This search looks for the pressure at which Cd2SnTeSe2 (P3m1) reaches a mean nearest-neighbour distance of 2.851 Å, within 0.004 Å. I ran the calculations with PET-OMat-S in UPET. The available settings are limited to 0, 1.5, 3 and 6 GPa, and I have no runs at any other value.

Starting point: 0 GPa, result 2.932 Å. At this point the result is too high. I know that pressure usually brings the atoms closer together, so the next setting to try is 3 GPa. It gave 2.888 Å. The linear estimate from the two latest runs is 5.5 GPa. Taking the nearest setting, 6 GPa, I obtained 2.849 Å. The result lies within the tolerance of the target, so no further runs are needed.